The search covers 16 crystals that contain zirconium, with the goal of a volume per atom of 17.639 Å³ within 0.400 Å³. One candidate at a time is calculated with PBE, run in VASP. For all candidates, the mean atomic mass is known in advance, as shown below.

```json
[
  {"candidate": "ZrNi6Ge6", "structure": "P6/mmm", "mean atomic mass (u)": 67.6},
  {"candidate": "Zr2HfSiO8", "structure": "I-4", "mean atomic mass (u)": 43.1},
  {"candidate": "ZrHf2NbO8", "structure": "P-4m2", "mean atomic mass (u)": 55.8},
  {"candidate": "Zr2V2WMo", "structure": "C2/m", "mean atomic mass (u)": 94.0},
  {"candidate": "Zr3TiO8", "structure": "Pmm2", "mean atomic mass (u)": 37.5},
  {"candidate": "Tb2Zr2Co3P8", "structure": "P-4m2", "mean atomic mass (u)": 61.7},
  {"candidate": "Ba4Zr5PbO15", "structure": "P4/mmm", "mean atomic mass (u)": 58.1},
  {"candidate": "Zr2Si", "structure": "R-3m", "mean atomic mass (u)": 70.2},
  {"candidate": "BaSr2Zr3O9", "structure": "P-3m1", "mean atomic mass (u)": 48.7},
  {"candidate": "ZrCuHg2", "structure": "F-43m", "mean atomic mass (u)": 139.0},
  {"candidate": "ZrTi2C3", "structure": "P-3m1", "mean atomic mass (u)": 37.2},
  {"candidate": "BaSrZrPbO6", "structure": "Pmmm", "mean atomic mass (u)": 61.9},
  {"candidate": "ZrRuPBr", "structure": "Pmm2", "mean atomic mass (u)": 75.8},
  {"candidate": "Zr3HfTi4Si8", "structure": "Pmm2", "mean atomic mass (u)": 54.3},
  {"candidate": "ZrTiGe4O12", "structure": "C2", "mean atomic mass (u)": 34.5},
  {"candidate": "ZrTi2Cd2Sn2", "structure": "Fmmm", "mean atomic mass (u)": 92.7}
]
```

In earlier results for crystals that contain zirconium, candidates with a higher mean atomic mass have mostly had a larger volume per atom. This is used here to narrow the choice.

We begin with ZrHf2NbO8, for which the calculation gives 11.183 Å³. The value is below the target. The next candidate therefore has a higher mean atomic mass: Zr2V2WMo, at 94.0 u, gives 17.549 Å³. This crystal meets the requirement, and the search is complete after two runs.